### A search among crystals of space group C2/m for a given mean nearest-neighbour distance

The goal is a mean nearest-neighbour distance of 2.02 Å, within 0.03 Å, among 12 crystals of space group C2/m. The candidates are calculated one by one with SevenNet-0 in SevenNet 0.13.0. The following table lists the mean atomic mass of all candidates, which is already available.

| candidate | mean atomic mass (u) |
|---|---|
| NbAlO4 | 31 |
| Mg5SnO6 | 28 |
| MgAl5 | 27 |
| Li5NbO5 | 19 |
| Ga2In2SiO8 | 40 |
| Hf2VWC4 | 80 |
| Hf6SiSnO16 | 61 |
| Sc2Si2O7 | 23 |
| MgV2O6 | 25 |
| Co3Pd2 | 78 |
| TaCo2N3 | 57 |
| Co2PdPt | 105 |

Since earlier results for crystals of space group C2/m show that those with a higher mean atomic mass mostly have a larger mean nearest-neighbour distance, we let the mean atomic mass guide which candidate comes next. Starting with TaCo2N3, the mean nearest-neighbour distance is 1.98 Å. Below target. A candidate with a higher mean atomic mass is taken: Hf6SiSnO16, mean atomic mass = 61 u, giving 2.01 Å. This crystal meets the tolerance, and the search closes after two runs.